## Tuning the volume per atom of TiW (Cmmm) by strain along [001] under uniaxial stress

The question here concerns TiW (Cmmm): for what strain along [001] under uniaxial stress is its volume per atom equal to 16.295 Å³, within 0.009 Å³? I address it with PET-MAD-S 1.6, as implemented in UPET. Calculations are available only at the following settings: 0, +1.2, +2.4 and +3.6 %.

The run at +1.2 %, with which I began, gives 16.177 Å³. The value so far is too low. Since stretching a crystal usually gives it more volume, I move to +3.6 %, which gives 16.290 Å³. That is close enough to 16.295 Å³, and the search is complete.